The share of Se replaced by S at which the lattice parameter a of Bi2TeSe2 (R-3m) reaches 7.2265 Å, within 0.0070 Å, is sought. It is determined by calculations with r2SCAN+D3(BJ) in the unnamed plane-wave code. Runs are limited to the following settings: 0, 25, 50, 75 and 100 %.

A first calculation is made at 50 %, with the result 7.2678 Å. Too high a value is obtained, and with one run alone the direction cannot be judged. A second run at 100 % gives 7.1964 Å.

A straight line through the last two runs reaches the target at about 79 %. The nearest available setting, 75 %, gives 7.2301 Å. The target of 7.2265 Å is thus reached within the tolerance, and the search ends here.